Suppose we need the density of ScGaO3 (Cm) to be 4.98 g/cm³, to within 0.01 g/cm³. At which biaxial strain in the (010) plane does that happen? Calculations with r2SCAN in the unnamed code can tell us. Before you choose, check which settings are available. The calculations exist only for -2.4, -1.6, -0.8 and 0 %.

Starting at 0 %, the result is 4.81 g/cm³. So far the value is too low. Since stretching a crystal usually lowers its density, the next setting should lie on the side this points to, so we try -0.8 %. It gives 4.87 g/cm³. Next, we draw a straight line through the last two points. It meets the target near -2.27 %, so we run at -2.4 %, the closest setting, and get 4.98 g/cm³. We are now within the tolerance, which ends the search after three runs.